For Sr2TaBiO6 (Pmm2) we search for the pressure that gives a density of 6.81 g/cm³ within 0.04 g/cm³. Each run is a PBEsol calculation in VASP 6.6.1. Only 0, 2, 4, 6 and 8 GPa are available as settings for a run.

The first run, at 8 GPa, gives 7.30 g/cm³. The current result is too high. It helps to recall that pressure raises the density. Following that, we moved to 6 GPa, with a result of 7.14 g/cm³.

Drawing a straight line through the last two points puts the target near 1.9 GPa. So we go to 2 GPa, which gives 6.80 g/cm³. That meets the target of 6.81 g/cm³ within the tolerance, so no further runs are needed.